**Crystals of four elements with a given minimum direct gap**

The search seeks, among 10 crystals of four elements, one with a minimum direct gap of 2.97 eV to within 0.06 eV, calculating each candidate in turn with M11-L in VASP. All structures are those obtained by prior relaxation with r2SCAN.

The table lists the known mean atomic mass of every candidate.

| candidate | structure | mean atomic mass (u) |
|---|---|---|
| KNaNb2O6 | R3m | 34.39 |
| RbKNb2O6 | R3m | 40.64 |
| CsKNb2O6 | R3m | 45.38 |
| Zn2BeSeS2 | P3m1 | 47.14 |
| Zn2CdSeS2 | P3m1 | 64.38 |
| Zn3HgSe2S2 | P3m1 | 77.35 |
| Zn3CdSe2S2 | P3m1 | 66.33 |
| MgZn3Se2S2 | P3m1 | 55.31 |
| KLiNb2O6 | R3m | 32.78 |
| MgZn2SeS2 | P3m1 | 49.69 |

Candidates are selected according to a trend among crystals of four elements: earlier results show that a higher mean atomic mass mostly goes with a smaller minimum direct gap. The first calculation, of Zn2BeSeS2, yields 2.21 eV. To raise the result, KLiNb2O6, with a lower mean atomic mass of 32.78 u, is calculated next: 2.98 eV. KLiNb2O6 meets the target of 2.97 eV with 2.98 eV, after two runs.